We need the biaxial strain in the (10-10) plane that brings the mean nearest-neighbour distance of AlBAsN (R3m) to 1.791 Å, within 0.001 Å. Runs are made with PBEsol in Quantum ESPRESSO 7.5. We can run at 0, +0.8, +1.6 and +2.4 % and at no other setting.

We begin at +2.4 % and get 1.802 Å. It is known that stretching a crystal usually moves its atoms apart. The value is too high, so +0.8 % is the next setting. It gives 1.795 Å.

The last two points, joined by a straight line, hit the target near -0.11 %. Next run: 0 %. Result: 1.791 Å. That meets the target of 1.791 Å within the tolerance. No further runs are needed.